## Choice of the biaxial strain in its plane for a wanted minimum direct gap in LiBr (single layer)

The biaxial strain in its plane is sought at which the minimum direct gap of LiBr (single layer) reaches 5.38 eV, within 0.01 eV. This is answered by calculations with PBEsol in GPAW 26.7.0. Runs are possible only at 0, +0.8, +1.6 and +3.2 %.

The first run is made at +1.6 %. It gives 5.31 eV. Too low a value is obtained. One run does not show the direction. A second run is therefore made at 0 %, with 5.41 eV.

By a linear estimate, about +0.48 % is needed. This is rounded to +0.8 %. There, 5.36 eV is obtained. No setting meets the tolerance. The target of 5.38 eV lies between the results of 0 % and +0.8 %, which are neighbours among the available settings. Neither result is close enough. The nearest is obtained with +0.8 %, at 5.36 eV. A straight line between the two results reaches the target at about +0.48 %.